Finding the right strain along [010] under uniaxial stress for a chosen mean nearest-neighbour distance in TaNbAsP (Cm)

We look for the strain along [010] under uniaxial stress that gives TaNbAsP (Cm) a mean nearest-neighbour distance of 2.5727 Å, within 0.0007 Å. Each run is a SevenNet-l3i5 calculation in SevenNet 0.13.0. Runs were possible at a fixed set of settings only. These were -2.4, -1.2, 0, +1.2 and +2.4 %.

We start at +1.2 %. The result is 2.5812 Å. It is known that stretching a crystal usually moves its atoms apart. With the value too high, the search turns to -1.2 %. The result there is 2.5746 Å. A straight line through the last two runs hits the target at about -1.9 %. The nearest available setting is -2.4 %. It gives 2.5713 Å. The best the search can offer is -2.4 %, with 2.5713 Å. It is not within the tolerance. The target of 2.5727 Å lies between the results for the neighbouring settings -2.4 % and -1.2 %. On a straight line between those results, it would be reached at about -1.9 %.

For reference, the table shows each run from the search above, in the order they were made.

| strain (%) | mean nearest-neighbour distance (Å) |
|---|---|
| 1.2 | 2.5812 |
| -1.2 | 2.5746 |
| -2.4 | 2.5713 |